Calculations with PBEsol in VASP are used to determine the share of Al replaced by Sc at which the lattice parameter a of Al3GaO6 (R3) equals 4.9709 Å, within 0.0200 Å. Only a limited set of settings is available for the calculations, namely 0, 33.3, 66.7 and 100 %.

A first run is made at 0 %, and a value of 4.8323 Å is obtained. The first run was made at the extreme setting, and the value obtained is too low. Only settings on one side remain, so 33.3 % is taken next. It gives 4.9789 Å. The target of 4.9709 Å is thus met within the tolerance, and the search is complete after two runs. If the results are interpolated, exactly 4.9709 Å is expected at about 31.5 %.